The aim is to identify, among 11 crystals of four elements, one with a formation energy of −0.495 eV/atom within 0.080 eV/atom. The candidates are calculated one after the other with PBE in VASP. The mean nearest-neighbour distance of each candidate is known from earlier calculations and is listed in the table below.

```
candidate   structure  mean nearest-neighbour distance (Å)
YNi2P2C        I4/mmm                                2.038
HfNb3Mo2C3       P3m1                                2.174
CaCdCo4O8       F-43m                                1.977
ZrTiGe2O8          P2                                1.930
ScNbPb2O6        Amm2                                2.043
HfTaSiGe         Pmmm                                2.666
LaYRu4As4        C2/m                                2.593
TaGaSn2O6      P4/mmm                                2.123
Ca2TaVO6       P4/mmm                                2.133
ZnPb4Se4S4        R3m                                2.626
Li4H3BrO3      P2_1/m                                1.475
```

In earlier results for crystals of four elements, the formation energy mostly rises with the mean nearest-neighbour distance, a larger mean nearest-neighbour distance going with a higher formation energy. This trend guides the selection.

A value of −1.319 eV/atom results for CaCdCo4O8, the first candidate. To raise the result, a crystal with a larger mean nearest-neighbour distance is required, and HfNb3Mo2C3, with 2.174 Å, is selected. It gives −0.453 eV/atom. With this, the crystal that was sought has been found.